Adjusting the number of layers to set the minimum direct gap of SnSe2 (CdI2 type)

For SnSe2 (CdI2 type), we searched for the number of layers yielding a minimum direct gap of 1.757 eV within 0.010 eV, with each run calculated at the HSE06@PBE level in GPAW 26.7.0. Structural relaxation preceded these calculations and was done with PBE+D3(BJ). Runs can be carried out only at 1, 2, 3 and 4 layers, with no intermediate settings.

At 3 layers, the initial run returns 1.519 eV.

As the value falls short of the target and one run alone gives no indication of direction, we tried 1 layer next and obtained 1.757 eV. The result lies close enough to 1.757 eV to fall within the tolerance, and no further runs are needed.